I looked for a crystal among 11 crystals of space group R3m that contain phosphorus with a band gap of 1.209 eV, give or take 0.050 eV. Each candidate was calculated in turn with PBE in SIESTA.

For each candidate, the formation energy from earlier calculations is as follows.

```
candidate,formation energy (eV/atom)
In5Sb4P,-0.1243
B5PN4,-0.9114
YAlAsP,-0.6746
K4ZnAsP,-0.4753
Al5Sb4P,-0.2249
Al2In3P5,-0.3630
Ga5Sb4P,-0.1744
InB3P4,-0.1635
AlGa7P6N2,-0.3446
CaMg2P2O8,-2.4709
Ga5In2P7,-0.3397
```

For crystals of space group R3m that contain phosphorus, earlier results point to a pattern: a higher formation energy usually comes with a smaller band gap. That is what I went by here.

For InB3P4, the first one I calculated, the band gap is 0.000 eV.

Since the result is below the target, I picked YAlAsP, with a lower formation energy of -0.6746 eV/atom. Its result is 1.235 eV.

This crystal fits the target within the tolerance, and I stopped the search after two runs.